We seek the biaxial strain in the (100) plane for which the calculated volume per atom of ZnCdO2 (P4/mmm) equals 12.04 Å³ within 0.02 Å³. All runs use rev-vdW-DF2+U in VASP 6.6.1. Calculations are available only at the following settings: 0, +1.2, +2.4 and +3.6 %.

A first calculation at 0 % gives 11.56 Å³. The current value is too low, and stretching a crystal usually gives it more volume. Accordingly, +2.4 % is chosen next. It gives 11.86 Å³. From a linear estimate based on the last two runs, the target should be reached at roughly +3.8 %. The nearest available setting is +3.6 %, so the next run is made there. It gives 12.03 Å³. With 12.03 Å³ at +3.6 %, the target of 12.04 Å³ is met. In all, three runs were made.